### Finding the share of Sn replaced by Zr at which SrSnO3 (I4/mcm) reaches a target density

Calculations with PBE in the unnamed plane-wave code were used to determine the share of Sn replaced by Zr at which SrSnO3 (I4/mcm) attains a density of 5.97 g/cm³, within 0.04 g/cm³. Within this study, runs can be made at 0, 25, 50, 75 and 100 % and at no other setting.

Our initial setting of 0 % gives 6.16 g/cm³. 50 % was tried next, because the first run, made at the end of the range of settings, gave a value that was too high and left candidates on one side only. It gave 5.73 g/cm³. A straight line through the last two runs reaches the target at about 22 %. The nearest available setting, 25 %, gives 5.95 g/cm³. This lies within the tolerance, and the search for 5.97 g/cm³ ended after three runs.